Goal: among 16 crystals of space group Pmn2_1, one with a band gap of 2.274 eV, within 0.200 eV. I run TPSS in VASP on the candidates one after the other. Geometries: relaxed earlier with PBEsol, then kept fixed for these calculations.

I list the known mean atomic mass of every candidate here:

```
candidate   mean atomic mass (u)
FeSeS                       55.6
In2TeS                      97.3
FeHO2                       22.2
Li3SbO4                     25.8
Co2W2BP                     87.9
Li3PO4                      14.5
Ba2CdHgS4                   89.5
Ba2CdHgSe4                 112.9
GaPt2Sb                    145.4
InHO2                       37.0
CoPtSiGe                    88.7
AlSbAsP                     63.7
CoPdSiGe                    66.5
PdPtSi2                     89.4
Li3AsO4                     20.0
Li3BiO4                     36.7
```

From what I have seen before for crystals of space group Pmn2_1, the band gap tends to fall as the mean atomic mass rises. I pick candidates on that basis.

Starting with Li3SbO4, I get a band gap of 2.936 eV.

Above target. Next candidate: InHO2, mean atomic mass 37.0 u, which is higher. It gives 2.169 eV.

Close enough to 2.274 eV. This is the one.